# TaFePb2O6 (P4/mmm): finding the biaxial strain in the (100) plane that gives the wanted volume per atom

The task is to find the biaxial strain in the (100) plane that brings the volume per atom of TaFePb2O6 (P4/mmm) to 13.049 Å³, within 0.030 Å³. Calculations with PBE in VASP answer it. We restrict the search to -2, -1, 0, +1 and +2 %, since the setup allows runs at these settings only.

We start at 0 % and get 13.113 Å³.

The current value is too high, and stretching a crystal usually gives it more volume. The next run therefore uses -1 % and returns 12.938 Å³.

No setting meets the tolerance. The neighbouring settings -1 % and 0 % bracket 13.049 Å³, and 0 % comes closest with 13.113 Å³. Interpolating linearly between them puts the target at about -0.4 %.